Screening films with (11-20) faces for a chosen ionisation energy

We now ask which of 9 films with (11-20) faces has an ionisation energy of 4.58 eV, within 0.08 eV, calculating the ionisation energy for one candidate at a time with PBEsol in VASP 6.6.1.

Each candidate's band gap is already available from earlier calculations, and the table below sets these values out.

```
candidate         crystal structure                   film  band gap (eV)
MgSe(11-20)                wurtzite                  4.2 Å           3.10
HfCdO3(11-20)                   R3c                  5.5 Å           2.07
SnPb2Se3(11-20)               P-3m1                  8.5 Å           0.72
ZnGeO3(11-20)                   R-3                 10.0 Å           1.86
MgCdSeS(11-20)                 P3m1                 10.4 Å           1.99
La2MgTiO6(11-20)                R-3                  5.6 Å           3.43
AlGaIn2O6(11-20)                R-3                  7.9 Å           1.38
Cd2PCl(11-20)                     –  9 Å, P at the surface           0.90
NaSbTe2(11-20)                 R-3m                  4.4 Å           1.31
```

Among films with (11-20) faces, a larger band gap has mostly gone together with a higher ionisation energy in earlier results. We use this trend to decide which candidate to try next.

The search opens with MgCdSeS(11-20), whose calculated ionisation energy is 5.96 eV. As the last result is too high, we pick SnPb2Se3(11-20), whose band gap of 0.72 eV is smaller, and find 4.47 eV. A straight line through the last two results puts the target at a band gap of about 0.81 eV. Of the crystals left, Cd2PCl(11-20) comes nearest, with 0.90 eV, and it gives 5.35 eV. So the search comes to an end without finding the crystal. If the guiding rule holds, its band gap ought to lie between 0.72 eV and 0.90 eV, and the results gathered so far agree with that, but no candidate we have not yet tried has a band gap in this range. The closest value we obtained was 4.47 eV, for SnPb2Se3(11-20).